## Setting the volume per atom of CdPb3Se4 (C2/m) by adjusting the biaxial strain in the (100) plane

Question: at which biaxial strain in the (100) plane does the volume per atom of CdPb3Se4 (C2/m) reach 28.247 Å³, within 0.060 Å³? Calculations with PBE in CP2K answer it. Settings are limited to -1.5, 0, +1.5 and +3 %.

At 0 %, the first run gives 28.644 Å³.

The value so far is too high. Since stretching a crystal usually gives it more volume, the next run uses -1.5 %, which gives 28.224 Å³.

The result is within tolerance, which ends the search after two runs.